**Looking through crystals that contain silicon for a set value of minimum direct gap**

This search goes through 11 crystals that contain silicon one at a time, calculating the minimum direct gap with HSE06 in VASP 6.6.1, until one reaches 1.02 eV within 0.20 eV. The crystal structures had been relaxed beforehand with PBE. Each candidate's mean atomic mass is already on hand and is given in the table below.

```json
[
  {"candidate": "SiO2", "structure": "C222_1", "mean atomic mass (u)": 20.0},
  {"candidate": "Si2Ge3Sn", "structure": "Imm2", "mean atomic mass (u)": 65.5},
  {"candidate": "SnSiO4", "structure": "Pmma", "mean atomic mass (u)": 35.1},
  {"candidate": "Si3GeSn2", "structure": "P3m1", "mean atomic mass (u)": 65.7},
  {"candidate": "ZrSi2GeN4O2", "structure": "P1", "mean atomic mass (u)": 30.8},
  {"candidate": "SiPbO4", "structure": "F-43m", "mean atomic mass (u)": 49.9},
  {"candidate": "TiPtSi", "structure": "half-Heusler", "mean atomic mass (u)": 90.3},
  {"candidate": "Si3Sn", "structure": "P-4m2", "mean atomic mass (u)": 50.7},
  {"candidate": "SiGeO4", "structure": "C222_1", "mean atomic mass (u)": 27.5},
  {"candidate": "SnSiO4", "structure": "C222_1", "mean atomic mass (u)": 35.1},
  {"candidate": "ZrHf2SiO8", "structure": "Cm", "mean atomic mass (u)": 50.4}
]
```

Earlier results for crystals that contain silicon show that those with a higher mean atomic mass mostly have a smaller minimum direct gap, which guides the choice here.

The first candidate is SnSiO4 (Pmma), and its minimum direct gap comes out as 3.98 eV. As the result is above the target, the next candidate should have a higher mean atomic mass. Si2Ge3Sn, at 65.5 u, comes out at 1.01 eV. That matches the target of 1.02 eV. Search closed after two runs.